The task is to pick, from 12 crystals that contain phosphorus, a crystal with a minimum direct gap of 1.046 eV within 0.080 eV. We calculate the minimum direct gap with LDA in FLEUR MaX-R8.1, one candidate at a time. These calculations start from structures previously relaxed with r2SCAN. Below we list the mean atomic mass of all candidates, which is already known.

```
candidate	structure	mean atomic mass (u)
Al7Sb2As2P3	R3m	48.2
CsZnP	P-6m2	76.4
Li3P	P6_3/mmc	12.9
Mg3P2	P-3m1	27.0
GaPSe2S2	C2	53.8
Li4HgP2	R-3m	41.5
CuPN2	I-42d	30.6
AlP	wurtzite	29.0
Ga3BP2N2	P-4m2	38.7
GaInP2	P3m1	61.6
CsCd4P3	P4/mmm	84.4
BPO4	I-4	17.6
```

The choice is guided by a trend seen in earlier results for crystals that contain phosphorus: a higher mean atomic mass mostly comes with a smaller minimum direct gap.

Starting with CuPN2, we obtain 2.103 eV. Being above the target, this points to a higher mean atomic mass, so we try Li4HgP2 at 41.5 u. It yields 1.341 eV. Joining the two most recent results by a straight line, the target should lie at a mean atomic mass of roughly 45.7 u. We therefore try Al7Sb2As2P3 (48.2 u) and obtain 0.490 eV. A search of this kind can end without a result, and this one did. The rule that steered the search, together with the values already obtained, places the wanted mean atomic mass between 41.5 u and 48.2 u. None of the remaining candidates lies in that interval, and the closest result, 1.341 eV, belonged to Li4HgP2.